### A search among crystals that contain bismuth for a given minimum direct gap

The search covers 14 crystals that contain bismuth, with a target minimum direct gap of 1.693 eV and a tolerance of 0.100 eV. The minimum direct gap of one candidate at a time is calculated with PBE+D3(BJ) in VASP 6.6.1.

For each candidate, the mean nearest-neighbour distance from previous calculations is given in the table below.

| candidate | structure | mean nearest-neighbour distance (Å) |
|---|---|---|
| Bi2SO2 | R-3m | 2.4316 |
| BiS2 | C2/m | 2.4653 |
| Si3Bi2O9 | P6_3/m | 1.7081 |
| InBi2SbS6 | R3m | 2.7022 |
| BaMg2Bi2 | P-3m1 | 3.0619 |
| BiTeI | P2_1/c | 3.0062 |
| Bi2BrClO2 | P2_1/m | 2.5880 |
| BiSeI | Pnma | 2.9177 |
| BiSbS3 | P2_1/m | 2.6679 |
| AlBiO3 | R-3 | 1.9486 |
| Bi2SeS2 | Pm | 2.7963 |
| BiClO | Pnma | 2.4450 |
| LiBiO2 | P4mm | 2.0519 |
| Bi3SbTe5Se | Pm | 3.0120 |

The choice of candidates follows a trend seen in earlier results for crystals that contain bismuth, where a larger mean nearest-neighbour distance mostly goes with a smaller minimum direct gap.

1. The first candidate is Bi3SbTe5Se, with a calculated minimum direct gap of 0.242 eV.
2. With the result too low, the search turns to a smaller mean nearest-neighbour distance. BiS2, with 2.4653 Å, gives 1.256 eV.
3. The value lies below the target, so Bi2SO2, whose mean nearest-neighbour distance is smaller at 2.4316 Å, is calculated next. It gives 1.719 eV.

The search ends here, since this crystal meets the target within the tolerance.